Goal: find the biaxial strain in the (001) plane at which MoS3 (Pnma) has a minimum direct gap of 0.98 eV within 0.01 eV, using rev-vdW-DF2 calculations in VASP 6.6.1. At settings other than -1.2, 0, +1.2 and +2.4 %, no runs can be done.

At 0 %, the first run gives 0.92 eV. With the value below target and no direction yet known, a run at -1.2 % follows and yields 0.85 eV. From the last two results, a straight line suggests roughly +1.0 %. The nearest choice is +1.2 %, which gives 0.98 eV. The target of 0.98 eV is met within the tolerance, and the search is complete after three runs.